For BaSr2Ti3O9 (P-3m1), we look for the biaxial strain in the (0001) plane that gives a minimum direct gap of 2.91 eV, to within 0.01 eV. Each run is an mBJ calculation in VASP. Before these calculations, the structures were relaxed with a different method, r2SCAN. We can carry out runs at -0.5, 0, +0.5 and +1 % and at no other settings.

We begin at 0 % and obtain 2.97 eV.

We are above the target, and one run cannot show the way. A second run, at +1 %, gives 2.91 eV. This result lies within the tolerance, which completes the search.